Selecting from crystals that contain chlorine by Fermi velocity

This search goes through 13 crystals that contain chlorine, calculating the Fermi velocity of each in turn with LDA in Elk 10.4.9, until one reaches 1.43 ×10⁵ m/s within 0.10 ×10⁵ m/s. All crystal structures had been relaxed with PBE+D3(BJ) before these calculations. Listed below: the known mean atomic mass of all candidates.

| candidate | structure | mean atomic mass (u) |
|---|---|---|
| CuCl2 | CdI2 type | 44.82 |
| SnSbCl | P3m1 | 91.97 |
| CuCl2 | P4/mmm | 44.82 |
| NbSbCl | R3m | 83.37 |
| CuCl2 | fluorite | 44.82 |
| NbSbCl | P3m1 | 83.37 |
| ZrCl | wurtzite | 63.34 |
| MoCl | R-3m | 65.70 |
| HfCl | R-3m | 106.97 |
| NbBiCl | P3m1 | 112.45 |
| NbPCl | P3m1 | 53.11 |
| ZrCl | R-3m | 63.34 |
| ScCl | R-3m | 40.20 |

The choice is guided by earlier results for crystals that contain chlorine: where the mean atomic mass is higher, the Fermi velocity is mostly higher too.

With MoCl as the starting point, the result is 2.37 ×10⁵ m/s. With the value too high, CuCl2 (CdI2 type) is tried next for its lower mean atomic mass of 44.82 u. Result: 1.38 ×10⁵ m/s. The search ends here, after two runs: this crystal meets the target, 1.43 ×10⁵ m/s.